The aim was a product of resistivity and mean free path of 10.94 ×10⁻¹⁶ Ω m² for NiB (Cmcm), to within 0.01 ×10⁻¹⁶ Ω m², by adjusting the biaxial strain in the (001) plane. The calculations used r2SCAN in the unnamed plane-wave code. Runs are possible at 0, +1, +2 and +3 % and at no other settings.

At 0 %, the calculation gives 11.03 ×10⁻¹⁶ Ω m². With the first run at the end of the available range giving a value that is too high, all remaining settings lie on one side of it. Of these, +1 % is tried next and gives 10.94 ×10⁻¹⁶ Ω m². This agrees with 10.94 ×10⁻¹⁶ Ω m² within the tolerance, so no further runs are needed.